### Locating the thickness of a film with (111) faces that gives VIr3 (Cu3Au type) a chosen density of states near the Fermi level

The aim is to find the thickness of a film with (111) faces at which the density of states near the Fermi level of VIr3 (Cu3Au type) reaches 1.25 states/eV per atom, to within 0.02 states/eV per atom. Calculations with PBEsol in Quantum ESPRESSO are used for this. Runs can be performed only at 4.4, 6.6, 8.8 and 11 Å.

The search starts at 6.6 Å, which gives 1.02 states/eV per atom. This lies below the target, and one point gives no direction. A second run at 11 Å returns 0.84 states/eV per atom. Since the step went the wrong way, 4.4 Å is tried next. It gives 1.26 states/eV per atom. This meets the target: 1.26 states/eV per atom at 4.4 Å, after three runs.